**The minimum direct gap of crystals of space group R32 and the search for a target value**

Which of 15 crystals of space group R32 has a minimum direct gap of 0.8 eV, within 0.1 eV? To answer this, we run PBEsol calculations in SIESTA 5.4.2, one candidate at a time.

For every candidate, the mean atomic mass is already known. The table shows these values.

```
candidate,mean atomic mass (u)
SnO2,50.24
BaSc2SnO6,44.19
LaIn2BiO6,67.35
LiTa2AgO6,57.27
ScAlO3,23.99
YGa3B4O12,26.67
Li3GaO3,19.79
SrLa2TiO6,50.93
SnPbBi2O6,83.99
SrSc2TiO6,32.14
LaLu2YO6,67.38
YAlSe3,70.56
NaLiTa2O6,48.78
CaZrGa2O6,36.67
YSc2InO6,38.96
```

Among crystals of space group R32, a higher mean atomic mass mostly goes with a smaller minimum direct gap, according to earlier results. This guides which candidate I pick next.

We begin the search with LaLu2YO6. Its minimum direct gap comes out as 3.3 eV. With the result above the target, we turn to a higher mean atomic mass. The candidate SnPbBi2O6 has a mean atomic mass of 83.99 u and gives 0.8 eV. The search stops here, after two runs, because this crystal meets the target closely enough.